Here is the question. At which biaxial strain in the (0001) plane does the minimum direct gap of Sr2TaBiO6 (R-3) reach 2.22 eV, within 0.01 eV? We answer it with LDA calculations in GPAW. The structures were relaxed beforehand. That was done with PBEsol. There are runs at 0, +1, +2 and +3 %. Those are the only settings we can use.

Start with 0 %. The value comes out at 2.28 eV.

With the extreme setting yielding an excessive value in the first run, the remaining candidates all lie on a single side. The subsequent calculation at +1 % returns 2.22 eV. This meets the target 2.22 eV within the tolerance. No more runs are needed.